# Finding the biaxial strain in the (001) plane at which MnN (I-4m2) reaches a target volume per atom

This search varies the biaxial strain in the (001) plane for MnN (I-4m2) until its volume per atom comes within 0.01 Å³ of 10.07 Å³. Each run uses PET-OMat-S in UPET. Runs are possible only at -1.5, -0.75, 0, +0.75 and +1.5 %.

The first run, at 0 %, gives 9.96 Å³. With the value too low, the search turns to +0.75 %, because stretching a crystal usually gives it more volume. The run gives 10.01 Å³.

The last two runs, joined by a straight line, point to about +1.65 %. The next run, at +1.5 %, the nearest available setting, gives 10.07 Å³. The result is close enough to the target of 10.07 Å³. The search stops here.